Our goal: tune the biaxial strain in the (110) plane until the Poisson's ratio of GaSb (zinc blende) comes to 0.2606, to within 0.0010. Each run is a PBEsol calculation done in Quantum ESPRESSO. The settings we can run are -0.75, 0, +0.75 and +1.5 %, and those are the only ones available to us.

A first run at 0 % gives 0.2494. That is too low, and from one run we can't tell which way to go. So we try +1.5 % as well, which gives 0.2340. If we draw a straight line through the last two points, it hits the target near -1.09 %. So we run at -0.75 %, the closest available setting, and get 0.2601. This is close enough to 0.2606, and we can stop after three runs.